The target is a minimum direct gap of 1.809 eV for SiGe (zinc blende), with a tolerance of 0.030 eV. Runs with PBEsol in VASP are made at different values of the pressure until it is met. Runs can be carried out at 0, 1.5, 3, 4.5 and 6 GPa, and at no other setting.

A first run at 0 GPa gives 1.643 eV. The first run used an extreme setting, and its value was too low. Only settings on one side therefore remain. The next run uses 1.5 GPa. It gives 1.826 eV. This meets the target of 1.809 eV within the tolerance. Two runs were needed in total. An interpolation between the runs places the exact value of 1.809 eV near 1.36 GPa.